This section searches 11 crystals of space group Cm for a crystal with a volume per atom of 21.5 Å³, allowing a deviation of 0.5 Å³. Calculations with PBE in Quantum ESPRESSO are carried out for one candidate after another.

The table lists each candidate together with its mean atomic mass, which is already known.

```
candidate     mean atomic mass (u)
ZnGeSn2O4                     54.9
Ni7PtSi8                      51.9
BaSr3Pb4                     153.6
Ti8Si5Ge3                     46.3
MgZnCd2Co2O6                  44.0
AlGa4P2N3                     41.0
Sb4As2PNF2                    72.0
MgCuO2                        30.0
InBN2                         38.4
YSc2Al2N5                     30.3
Si4GeC3                       27.6
```

The choice is guided by earlier results for crystals of space group Cm, in which a higher mean atomic mass was mostly accompanied by a larger volume per atom.

Starting with Ni7PtSi8, the search obtains a volume per atom of 12.6 Å³. Because the last result is too low, the search moves to a crystal with a higher mean atomic mass, namely Sb4As2PNF2 (72.0 u). The result is 23.6 Å³. A linear estimate from the last two results suggests a mean atomic mass of roughly 68.2 u. The closest remaining candidate is ZnGeSn2O4 (54.9 u), which yields 17.1 Å³. The search ended without a match. Judging from the results so far and the rule that guided the search, the sought crystal should have a mean atomic mass between 54.9 u and 72.0 u, but none of the untried candidates falls in that range. The closest result, 23.6 Å³, belonged to Sb4As2PNF2.